Finding the share of Zn replaced by Cd that gives ZnTe (wurtzite) a chosen lattice parameter a

Using AM05 in SIESTA, we look for the share of Zn replaced by Cd that brings the lattice parameter a of ZnTe (wurtzite) to 4.56 Å, within 0.01 Å. Runs are available at 0, 16.7, 66.7, 83.3 and 100 % and at no other setting, so the answer must be one of these.

Our first setting is 66.7 %. It gives 4.52 Å.
The result is below the target. To find the direction, we run at 0 % as well, and obtain 4.34 Å.
If we draw a straight line through the last two results, it hits the target near 82 %. At 83.3 %, the nearest setting, we obtain 4.57 Å.
The result matches 4.56 Å within the tolerance, which ends the search.